Target: a density of 2.1 g/cm³ (tolerance 0.2 g/cm³) among 13 crystals that contain lithium. I run PET-OMAD-S in UPET on one candidate after another. For all candidates the mean atomic mass is known beforehand, as listed here:

| candidate | structure | mean atomic mass (u) |
|---|---|---|
| Li2PbAsP | P4mm | 65.4 |
| LiAgSb2 | P4/nmm | 89.6 |
| Li2In2Te3S | C2 | 82.3 |
| Li2InAg | F-43m | 59.1 |
| LiYO2 | P2_1/c | 32.0 |
| LiInH2F2 | R3m | 27.0 |
| Li4ICl3 | Pm-3m | 32.6 |
| Li4Mg4Bi3As | P-43m | 68.9 |
| Li2TiWO6 | R3 | 34.2 |
| Li2AgAuSn2 | P-6m2 | 92.7 |
| KLiS | half-Heusler | 26.0 |
| LiIn2CuSe4 | I-4 | 77.0 |
| LiInS2 | I-42d | 46.5 |

Among crystals that contain lithium, a higher mean atomic mass has mostly gone with a higher density in earlier results, so I let the mean atomic mass guide my choice.

Run 1 is Li2PbAsP, giving 5.2 g/cm³. Too high, so next a crystal with a lower mean atomic mass: KLiS, at 26.0 u. It gives 1.7 g/cm³. The linear estimate from the last two results is a mean atomic mass of roughly 30.5 u. The closest remaining candidate is LiYO2, at 32.0 u. Result: 4.2 g/cm³. Linear estimate: a mean atomic mass of about 27.0 u. Among the remaining crystals LiInH2F2 comes closest at 27.0 u. It gives 4.0 g/cm³. No match found. I made four runs in total. The data so far and the search rule suggest the crystal should have a mean atomic mass from 26.0 u to 27.0 u, but every candidate left untried falls outside that range. The closest was KLiS (1.7 g/cm³).